# Strain along the line at right angles to a shortest lattice vector under uniaxial stress needed for the target band gap of Ga4SeS3 (single layer)

Using PBEsol in VASP 6.6.1, we search for the strain along the line at right angles to a shortest lattice vector under uniaxial stress at which the band gap of Ga4SeS3 (single layer) equals 2.26 eV within 0.02 eV. Calculations can be run at -1.6, -0.8, 0, +0.8 and +1.6 % and at no other settings.

Starting at −0.8 % gives 2.41 eV.
The value is too high, but a single run cannot tell which way to move. At +0.8 % we get 2.29 eV.
Still short of the target after a step in the right direction. The next run, at +1.6 %, gives 2.21 eV.
The target of 2.26 eV lies between the results for +0.8 % and +1.6 %, which are neighbouring settings, but neither result is within tolerance. The closest is +0.8 %, with 2.29 eV. A straight line between the two results reaches the target at about +1.10 %.